For AuPt (R-3m), which biaxial strain in the (0001) plane gives a density of 20.54 g/cm³, within 0.03 g/cm³? We answer this with calculations in the unnamed plane-wave code, using PBEsol. The choice of settings is limited to -1.6, -0.8, 0, +0.8 and +1.6 %, and no further values can be calculated.

At +0.8 %, the starting point, the result is 20.29 g/cm³. The current value is too low. It is known that stretching a crystal usually lowers its density, so the appropriate next step is −0.8 %, for which the value is 20.54 g/cm³. The value lies inside the tolerance, so the search finishes with two runs.